Selecting from films with (11-20) faces by ionisation energy

This section searches 9 films with (11-20) faces for an ionisation energy of 5.649 eV, within 0.060 eV. Each candidate is calculated in turn with LDA in SIESTA 5.4.2.

Previous calculations provide the band gap of all candidates. The table below lists them.

| candidate | crystal structure | film | band gap (eV) |
|---|---|---|---|
| ScInCdO4(11-20) | R3m | 8.5 Å | 1.615 |
| CaPbTeS(11-20) | – | 9 Å, S at the surface | 1.446 |
| GeTe(11-20) | R3m | 8.4 Å | 0.671 |
| MgZnSeS(11-20) | P3m1 | 4.0 Å | 3.316 |
| ZnSiN2(11-20) | P3m1 | 9.1 Å | 1.252 |
| Cd2TeSe(11-20) | P3m1 | 4.4 Å | 2.373 |
| MgCdTeS(11-20) | R3m | 6.5 Å | 1.993 |
| SrCdF4(11-20) | R-3m | 4.0 Å | 4.544 |
| Li2S(11-20) | P6_3/mmc | 7.8 Å | 3.264 |

Within films with (11-20) faces, the ionisation energy is mostly higher where the band gap is larger. This rule from earlier results directs the search.

GeTe(11-20) is calculated first. It gives 4.868 eV.

The target is higher than this. A larger band gap is needed. MgCdTeS(11-20), with 1.993 eV, yields 5.752 eV.

A linear estimate gives about 1.839 eV for the band gap. Among the remaining crystals, ScInCdO4(11-20) at 1.615 eV is nearest. It gives 5.637 eV.

The target of 5.649 eV is reached within the tolerance. This crystal is the answer, found after three runs.